Calculations with r2SCAN in VASP 6.6.1 determine at which share of Mo replaced by Pb the density of states near the Fermi level of TaMo5 (Cmmm) comes to 0.568 states/eV per atom within 0.005 states/eV per atom. The available settings are limited to 0, 5, 10 and 20 %.

The search begins at 5 %, which gives 0.553 states/eV per atom. The result lies below the target, so we probe 20 % to see which way the value moves. This run gives 0.791 states/eV per atom. Since the results at 5 % and 20 % bracket the target, we calculate at 10 % in between and obtain 0.578 states/eV per atom. No setting meets the tolerance. The target of 0.568 states/eV per atom lies between the results for 5 % and 10 %, which are neighbouring settings, but neither result falls within the tolerance. The closer of the two is 10 %, with 0.578 states/eV per atom. A linear interpolation between the two results reaches the target at about 8.0 %.